Biaxial strain in the (11-20) plane needed for a given band gap in CdSnO3 (R32)

At which biaxial strain in the (11-20) plane does the band gap of CdSnO3 (R32) reach 0.37 eV, within 0.01 eV? Calculations with PBEsol in VASP 6.6.1 answer this. Calculations can be done for -1.6, -0.8, 0, +0.8 and +1.6 % and for no other setting.

At 0 %, the first run yields 0.44 eV. The value is above the target. The direction is not yet known, so a second run follows at −0.8 %. It gives 0.47 eV. The last two runs, joined by a straight line, hit the target near +1.87 %. The closest available setting is +1.6 %, which gives 0.37 eV. This is within the tolerance of the target, 0.37 eV. The search ends here, after three runs.